Crystals that contain nickel screened for a target mean nearest-neighbour distance

A crystal with a mean nearest-neighbour distance of 2.593 Å (tolerance 0.010 Å) is sought among 13 crystals that contain nickel. Each candidate is calculated in turn, using MACE-MPA-0 in MACE.

Already available for all candidates is the mean atomic mass:

\begin{tabular}{lr}
\hline
candidate & mean atomic mass (u) \\
\hline
Al3Ni2Cu (Cmmm) & 43.6 \\
MnFeNi3Pd3 (Amm2) & 75.8 \\
Fe3NiB4 (Cm) & 33.7 \\
MnFe2Ni7Pd2 (Pmm2) & 65.9 \\
NiPtSi (Amm2) & 94.0 \\
NiPdSi4 (R-3m) & 46.2 \\
Ba2NiI2Cl4 (I4/mmm) & 81.0 \\
Al3Ni2 (P-3m1) & 39.7 \\
TiNi3 (Cu3Au type) & 56.0 \\
MnFeNi3PdPt2 (Amm2) & 97.9 \\
CoNiSi4 (I4\_1/amd) & 38.3 \\
Al4Co2NiPt (P4/mmm) & 59.9 \\
CoNiCu2 (Pmm2) & 61.2 \\
\hline
\end{tabular}

Earlier results for crystals that contain nickel show that those with a higher mean atomic mass mostly have a larger mean nearest-neighbour distance. This trend, which holds for crystals that contain nickel, was used to guide the choice. For Ba2NiI2Cl4, taken first, the mean nearest-neighbour distance is found to be 2.635 Å. This is too high, so a crystal with a lower mean atomic mass is taken next: MnFeNi3Pd3, with 75.8 u. It gives 2.594 Å. This matches the target within the tolerance, and the search ends with this crystal.